For AlAs (zinc blende), we look for the pressure that gives a volume per atom of 20.9 Å³ (within 0.1 Å³). Calculations with GFN1-xTB in tblite will tell us. Runs are possible at 0, 1, 2 and 3 GPa, and at no other setting.

Our starting point is 2 GPa. There the value is 21.1 Å³. So far the value is too high. Since pressure lowers the volume per atom, the search moves to 3 GPa. That run gives 20.9 Å³. That meets the tolerance. No further runs are needed.